Which of 16 crystals of three elements has a volume per atom of 9.074 Å³, within 0.900 Å³? The volume per atom is calculated for one candidate at a time with PBEsol in VASP 6.6.1. As a guide, the mean atomic mass of each candidate, already known, is listed in the following table.

```
candidate  structure  mean atomic mass (u)
Al5CuRh2          Pm                 50.53
In3Cu2Sn        Amm2                 98.38
Na7LiO8         C2/m                 18.49
Ba2FeTe3         P-6                118.88
Al2In3N5       I-4m2                 46.85
SrScSi4        I-4m2                 40.82
La2TeO6          R-3                 55.71
Cu2AuSn       P4/mmm                110.69
Al2GaF9        P-3m1                 24.56
Ru6SiGe         R-3m                 88.39
SrZrO3          Pnma                 45.37
NaMgPt4          P-6                137.94
HfW3O8          Pmmm                 71.50
ZrZnIr2      Heusler                135.26
HfSi3O8         P2/m                 32.56
AlIn2Sb3          Cc                103.65
```

In earlier results for crystals of three elements, those with a higher mean atomic mass mostly also had a larger volume per atom. This trend is used to decide which candidate to try next.

Candidate 1 is Al2In3N5, giving 13.291 Å³.

The value is too high. We move to a lower mean atomic mass and take HfSi3O8 (32.56 u), which gives 8.940 Å³.

This value satisfies the tolerance, and the search among the crystals stops with this one.